Using r2SCAN in the unnamed plane-wave code, we look for the strain along [001] under uniaxial stress that brings the birefringence of Sr2ZrTiO6 (I4/m) to 0.0070, within 0.0007. Here the calculation accepts only a few settings, namely -1, -0.5, 0, +0.5 and +1 %.

A first calculation at 0 % gives 0.0148. That is too high, and one run does not show which way to go, so we try -1 %. It gives 0.0218. A straight line through the last two runs reaches the target at about +1.11 %. The nearest available setting is +1 %, which gives 0.0075. This result meets the target within the tolerance, and the search ends.